Screening crystals of space group Imma that contain oxygen by density

Which of 8 crystals of space group Imma that contain oxygen has a density of 6.382 g/cm³, within 0.070 g/cm³? We calculate the density for one candidate at a time, with r2SCAN in the unnamed plane-wave code. We already have the mean atomic mass for all of them, as listed below.

```
candidate,mean atomic mass (u)
Ca3GeO,41.77
Zn2SnO4,44.78
NaNbWO6,43.97
BaPbO3,78.51
BaHfV2O7,48.15
LuZr2AlO7,45.13
SrZrO3,45.37
BaHfTi2O7,47.60
```

Earlier results show a rule for crystals of space group Imma that contain oxygen: if the mean atomic mass is higher, the density is mostly higher too. The choice follows this rule.

Candidate one is LuZr2AlO7, and its density is 6.241 g/cm³. This lies below the target. A crystal with a higher mean atomic mass comes next, namely SrZrO3 (45.37 u), and the result is 5.410 g/cm³. Against the rule of thumb, SrZrO3 took us away from the target. The mean atomic mass alone does not decide the result, so the search goes on. Since the value is too low, the next candidate has a higher mean atomic mass: BaHfV2O7 with 48.15 u, giving 6.575 g/cm³. Fitting a straight line to the last two points suggests a mean atomic mass of about 47.69 u. The candidate closest to that is BaHfTi2O7 (47.60 u): 6.415 g/cm³. This crystal meets the target within the tolerance, and the search ends after four runs.